Which of 12 crystals of space group Fm-3m has a minimum optical phonon frequency of 182.79 cm⁻¹, within 5.00 cm⁻¹? Candidates are calculated one at a time, using EAM in LAMMPS 22 Jul 2025. The mean nearest-neighbour distance of every candidate is known from earlier calculations. It is listed below.

| candidate | mean nearest-neighbour distance (Å) |
|---|---|
| AlNi3 | 2.400 |
| CoW3 | 2.703 |
| Fe7Cu | 2.565 |
| Mg7Ta | 3.139 |
| FeAg3 | 2.749 |
| Pd7W | 2.782 |
| Au7Pd | 2.868 |
| NiCu3 | 2.525 |
| AuPt7 | 2.786 |
| TaNi3 | 2.505 |
| NiAu7 | 2.847 |
| Al7Pt | 2.811 |

For crystals of space group Fm-3m, mean nearest-neighbour distance and minimum optical phonon frequency tend to move in opposite directions. Earlier results show a larger mean nearest-neighbour distance mostly paired with a lower minimum optical phonon frequency. This steers the choice.

The search starts with FeAg3. The result is 131.44 cm⁻¹. The result is too low. Next is Fe7Cu, with a smaller mean nearest-neighbour distance (2.565 Å). It gives 92.19 cm⁻¹. Fe7Cu breaks the rule of thumb. Its result lies further from the target. So the mean nearest-neighbour distance is not all that counts. To bring the value up, we go to a smaller mean nearest-neighbour distance. The candidate AlNi3, at 2.400 Å, gives 226.55 cm⁻¹. The linear estimate calls for a mean nearest-neighbour distance near 2.454 Å. The closest remaining candidate is TaNi3, with 2.505 Å. The result is 186.28 cm⁻¹. This is the crystal that was looked for. The search took four runs.